For CaS (rock salt), we look for the thickness of a film with (001) faces at which the mean nearest-neighbour distance equals 2.7948 Å within a tolerance of 0.0010 Å. The answer is found by running PBEsol calculations in VASP at several settings. Calculations in this data set can be run only at 5.6, 8.5, 11.3 and 14.1 Å, and no intermediate settings are available.

The search begins at 8.5 Å, where the result is 2.7868 Å. This is too low, and a single run does not show which way to move, so a second run is made at 5.6 Å, which gives 2.7693 Å.

Since the previous step led away from the target, the setting is changed the other way, to 14.1 Å, where the value is 2.7943 Å. The result falls within the tolerance around the target 2.7948 Å, which ended the search after three runs.

The runs described above are summarised in the table that follows, listed in the order in which they were run.

```
thickness (Å),mean nearest-neighbour distance (Å)
8.5,2.7868
5.6,2.7693
14.1,2.7943
```